# Finding the strain along [100] under uniaxial stress that gives GeC (Pm) a target density

Target: a density of 5.431 g/cm³ for GeC (Pm), to within 0.006 g/cm³, by varying the strain along [100] under uniaxial stress. Calculations were done with PBE in Quantum ESPRESSO. Only -1, 0, +1 and +2 % can be used as settings for the runs.

A first calculation at 0 % yields 5.507 g/cm³.

At this stage the value is too high. Given that stretching a crystal usually lowers its density, the next setting is +1 %, at 5.467 g/cm³.

Drawing a straight line through the last two results suggests about +1.9 %. The nearest setting we can use is +2 %, giving 5.431 g/cm³.

That is within the tolerance of the target, so the search stops here.